Target: a mean nearest-neighbour distance of 2.8710 Å ± 0.0005 Å for CdTe (wurtzite). The setting varied is biaxial strain in the (10-10) plane, and each run is a SevenNet-l3i5 calculation in SevenNet. The available settings are limited to 0, +1, +2 and +3 %.

A first calculation at +3 % returns 2.8790 Å.

The value so far is too high. Since stretching a crystal usually moves its atoms apart, the next run used +1 %, which gave 2.8713 Å.

That lies close enough to 2.8710 Å, and the search stops after two runs.